# Selecting from films that contain germanium by minimum direct gap

The question is which of 11 films that contain germanium has a minimum direct gap of 3.51 eV. A tolerance of 0.05 eV is allowed. Each candidate is calculated one at a time with PBEsol in CP2K 2026.2.

The table gives the mean nearest-neighbour distance for each candidate. These values come from earlier calculations.

| candidate | crystal structure | film | mean nearest-neighbour distance (Å) |
|---|---|---|---|
| Ge4SnTe2S3(11-20) | R3m | 6.0 Å | 2.5162 |
| ZnGeN2(100) | Pna2_1 | 5.4 Å | 1.8187 |
| Si2GeC(11-20) | R3m | 3.4 Å | 1.9429 |
| CdGeAs2(110) | I-42d | 8.4 Å | 2.4914 |
| GeO2(0001) | P3_221 | 9.5 Å | 1.7565 |
| GeTe(11-20) | R3m | 12.5 Å | 2.8318 |
| HfGeO4(100) | Cmmm | 6.5 Å | 1.8913 |
| GeS2(110) | I-42d | 9.8 Å | 2.1870 |
| Sc2GeTe4(100) | I-4m2 | 5.9 Å | 2.7774 |
| GeSnO4(010) | Cmmm | 6.6 Å | 1.9494 |
| GeSnTeSe(11-20) | R3m | 10.5 Å | 2.7087 |

The choice rests on earlier results for films that contain germanium. There, a larger mean nearest-neighbour distance mostly comes with a smaller minimum direct gap.

The first candidate is GeSnO4(010). Its minimum direct gap comes out as 0.98 eV. The result lies below the target. So we move to a smaller mean nearest-neighbour distance. GeO2(0001), with 1.7565 Å, gives 3.48 eV. This crystal fits. The search is complete after two runs.